## Searching among crystals of three elements for a prescribed formation energy

Which of 12 crystals of three elements has a formation energy of −1.5754 eV/atom, within 0.0700 eV/atom, is examined here with MACE-MPA-0+D3(BJ) in MACE 0.3.16, the formation energy being calculated for one candidate at a time. Earlier calculations provide the mean nearest-neighbour distance for each candidate, as summarized below.

```
candidate  structure  mean nearest-neighbour distance (Å)
AlGa5As6        C222                                2.454
BaMg2As2       P-3m1                                2.816
GeSn2Se6        C2/m                                2.644
LiNbS3           R3c                                2.351
ZnHgS2        P6_3mc                                2.388
Sb2SeS2         Pnma                                2.570
ScAlO3        I4/mcm                                1.908
ZnSn5O6           Cm                                2.138
KNbS3            R3m                                2.515
Cs2PbSe3        C2/m                                2.946
ZrHfCl8           P2                                2.389
MgCd3O4        P-43m                                2.068
```

For crystals of three elements, it is known from earlier results that the formation energy is mostly higher where the mean nearest-neighbour distance is larger. This relation served as a guide in the search.

Calculation of ZnHgS2 as the first candidate yields −0.5047 eV/atom. This result is too high, so a crystal with a smaller mean nearest-neighbour distance is taken next: MgCd3O4, with a mean nearest-neighbour distance of 2.068 Å. It gives −1.5592 eV/atom. This crystal meets the target within the tolerance and is thus the one being looked for.